# Finding the pressure that gives SnTe (CsCl type) a desired density of states near the Fermi level

Calculations with MS2 in GPAW 26.7.0 are used to determine the pressure at which SnTe (CsCl type) reaches a density of states near the Fermi level of 0.61 states/eV per atom, allowing a deviation of 0.01 states/eV per atom. The geometries were not relaxed anew here, but taken from an earlier relaxation with r2SCAN. Calculations are available only at 0, 2, 4 and 8 GPa, so the answer can be given only in terms of these settings.

The first run, at 0 GPa, gives 0.71 states/eV per atom. With the first run at one end of the range producing a value that was too high, only settings lying on one side were left to examine. Of these, 2 GPa came next, and the result was 0.68 states/eV per atom. A linear estimate based on the last two runs puts the target near 6.7 GPa. Since the closest setting available is 8 GPa, the run is made there, with a result of 0.61 states/eV per atom. Since this agrees with the target of 0.61 states/eV per atom within the tolerance, no further runs are needed.